Finding the pressure that gives KLaZrTiO6 (P2/m) the wanted lattice parameter a

The question is at which pressure the lattice parameter a of KLaZrTiO6 (P2/m) reaches 5.579 Å, within 0.004 Å. I answered it with PBE calculations in Quantum ESPRESSO 7.5. Keep in mind that runs are only possible at 0, 1.5, 3, 4.5 and 6 GPa, so the answer has to be one of those settings.

The first run, at 0 GPa, gives 5.618 Å. The current value is too high, and pressure usually shortens the lattice parameters. That makes 1.5 GPa the sensible next step. It gave 5.598 Å. From the last two runs, a linear estimate gives about 2.9 GPa. The next run is at 3 GPa, the closest setting available, and it gives 5.578 Å. That sits within the tolerance of the target, so no further runs are needed. Total: three runs.